At what thickness of a film with (110) faces would the ionisation energy of BN (zinc blende) reach 7.584 eV, within 0.004 eV? Calculations with HSE06@PBE in GPAW 26.7.0 were used to find out. Before these calculations, the crystal structures had been relaxed with PBE. Only a fixed set of settings was available for the simulations: 3.8, 6.4, 9 and 11.5 Å.

At 3.8 Å, the starting point, the result was 7.187 eV. The first run had used the setting at one end of the range, and its value came out too low. That left only settings on one side, so the next run used 6.4 Å, which gave 7.516 eV. The result moved toward the target without reaching it, so the search continued to 9 Å, which gave 7.584 eV. The value was within the tolerance of the target, which ended the search after three runs.